# Finding the biaxial strain in the (0001) plane at which HfS2 (CdI2 type) reaches a target band gap

Calculations with GLLB-SC in GPAW 26.7.0 were used to determine the biaxial strain in the (0001) plane at which HfS2 (CdI2 type) attains a band gap of 1.67 eV, within 0.01 eV. All calculations were performed on structures relaxed beforehand with PBE+D3(BJ). Only the settings -1.5, -1, -0.5 and 0 % are accessible in the present set of runs.

Our initial setting of 0 % gives 1.82 eV. -0.5 % was tried next, because the first run, made at the end of the range of settings, gave a value that was too high and left candidates on one side only. It gave 1.77 eV.

The linear estimate from the last two runs is about -1.50 %. Choosing the nearest setting, -1.5 %, gives 1.67 eV. The result agrees with the target of 1.67 eV within the tolerance, so the search stopped here.